The aim is to find the strain along [111] under uniaxial stress at which the c-axis lattice thermal conductivity at 300 K of Li2Se (antifluorite) equals 10.31 W/(m K) to within 0.10 W/(m K). I use PBEsol calculations carried out with GPAW. The settings available to me were -2, -1, +1 and +2 %, and I have no results in between.

The initial run at −2 % gives a value of 12.04 W/(m K).

I began at an extreme of the setting range and obtained a value above the target. That left settings on one side only, and I continued with −1 %, which yielded 11.80 W/(m K).

I continue in the same direction to +1 %, as the previous step was too short. It gives 10.37 W/(m K).

The result agrees with 10.31 W/(m K) within the tolerance, which concluded the search. In total I made three runs.